The shear modulus of 12 crystals that contain fluorine is to be calculated with MACE-MPA-0 in MACE 0.3.16, one candidate at a time, until one meets 39 GPa within 1 GPa. The candidates and their mean nearest-neighbour distances, known from earlier calculations, are listed below.

| candidate | mean nearest-neighbour distance (Å) |
|---|---|
| Zn3CoF8 (C2/m) | 2.062 |
| MgPdF4 (Cmmm) | 2.058 |
| ZrNiF6 (Fm-3m) | 2.013 |
| NaF (rock salt) | 2.370 |
| MgZn2CoF8 (P-1) | 2.042 |
| NiHgF3 (cubic perovskite) | 2.204 |
| NiF2 (rutile) | 2.017 |
| MgF2 (rutile) | 2.020 |
| Mg3FeF8 (Cmmm) | 2.022 |
| RbF (P6_3/mmc) | 2.739 |
| Sr2ScMnO5F (Pmmm) | 2.116 |
| MgMn3F8 (Immm) | 2.090 |

Since earlier results for crystals that contain fluorine show a larger mean nearest-neighbour distance mostly accompanying a lower shear modulus, the search among them relied on this tendency. For the first candidate, MgMn3F8, the calculation gives 30 GPa. The value falls short of the target, so the next candidate has a smaller mean nearest-neighbour distance. This is ZrNiF6, with 2.013 Å, and it gives 39 GPa. That places it within the tolerance, and the search concludes after two runs.